## Search for the share of Se replaced by S that gives MoSe2 (R3m) a target density

At which share of Se replaced by S does MoSe2 (R3m) have a density of 5.520 g/cm³? A deviation of up to 0.100 g/cm³ is accepted. The search uses PBE+D3(BJ) calculations run in VASP. Calculations can be performed at 0, 16.7, 66.7, 83.3 and 100 % and at no other setting.

The search starts at 0 %. The result is 7.135 g/cm³. Step one took the extreme setting. The value came out too high. This leaves settings on a single side. 16.7 % is chosen next. The result is 6.839 g/cm³. A straight line through the last two runs reaches the target at about 91 %. The nearest available setting is 83.3 %. It gives 5.528 g/cm³. The condition is fulfilled. No further runs are needed.